The question addressed by these PBE calculations in GPAW is at which biaxial strain in the (110) plane the volume per atom of PdCu3N (Pm-3m) equals 11.86 Å³, within a tolerance of 0.03 Å³. Runs can be performed at -1.5, 0, +1.5 and +3 %, and at no settings in between.

At +3 %, the first calculation gives a value of 12.23 Å³. At this point the result is too high. It is known that stretching a crystal usually gives it more volume. This points the search toward +1.5 %, where the value is 12.03 Å³. According to a straight line through the previous two runs, the target lies at about +0.2 %. At 0 %, the setting closest to this, the calculation gives 11.85 Å³. This meets the target of 11.86 Å³: at 0 %, the value is 11.85 Å³, reached after three runs.

The runs discussed above are summarized below, listed in the sequence in which they were made.

```
strain (%),volume per atom (Å³)
3,12.23
1.5,12.03
0,11.85
```